This experiment determines, with PBE in Quantum ESPRESSO 7.5, the pressure at which ZrGeO4 (I-4m2) has a mean nearest-neighbour distance within 0.001 Å of 1.937 Å. Calculations can be carried out at the following settings only: 0, 2, 4, 6 and 8 GPa.

First setting: 2 GPa. Result: 1.945 Å. The current result is too high. It is known that pressure usually brings the atoms closer together, so the search moves to 6 GPa, where the value is 1.930 Å. The last two runs, joined by a straight line, place the target at about 4.1 GPa. At 4 GPa, the nearest setting available, the result is 1.937 Å. The result agrees with the target of 1.937 Å to within the tolerance, so the search is complete after three runs.